The question is at which strain along [100] under uniaxial stress the volume per atom of Sn2Pb3S5 (C2/m) reaches 25.906 Å³, to within 0.010 Å³. We answer it by calculation with r2SCAN in VASP 6.6.1. The calculations are limited to a fixed set of settings, namely -1.6, -0.8, 0, +0.8 and +1.6 %, and no values in between are available.

A first run at 0 % yields 25.834 Å³. The value so far is too low. Since stretching a crystal usually gives it more volume, the next setting should lie on the side this indicates, and so we take +0.8 %, which gives 25.907 Å³. That lies within the tolerance of the target, so the search ends here.